Candidates from 17 crystals of space group Pmm2 that contain platinum are calculated one by one with PBEsol in VASP 6.6.1 until one has a maximum atomic spin moment of 1.70 μB within 0.07 μB. From earlier calculations, the candidates have the following mean nearest-neighbour distances.

| candidate | mean nearest-neighbour distance (Å) |
|---|---|
| Fe2Ni2PdPt3 | 2.59 |
| Fe3CoNi5Pt3 | 2.55 |
| Fe5Ni4AgPt2 | 2.55 |
| Mn2Ni3Pd2Pt | 2.56 |
| FeNi6Pt | 2.47 |
| MnCoPt6 | 2.69 |
| Co3Ni2Pt3 | 2.54 |
| Fe2Ni4PdPt | 2.50 |
| Fe3Co4Ni4Pt | 2.46 |
| Co6NiPt | 2.44 |
| Mn2CoNi4Pt | 2.48 |
| Fe2Ni2Pd3Pt | 2.58 |
| MnFeCo2Pt4 | 2.58 |
| FeCo3Ni3Pt | 2.45 |
| Fe2CoNi4Pt | 2.47 |
| Fe2CoNi3Pt2 | 2.49 |
| NiPd2Pt | 2.64 |

Since earlier results for crystals of space group Pmm2 that contain platinum show that a larger mean nearest-neighbour distance mostly goes with a larger maximum atomic spin moment, the choice follows this trend.

The search begins with Fe2CoNi3Pt2, with a maximum atomic spin moment of 2.94 μB. A smaller mean nearest-neighbour distance should lower the result, so Co6NiPt (2.44 Å) is calculated next, giving 1.69 μB. This result is within tolerance of the target, so this is the crystal sought.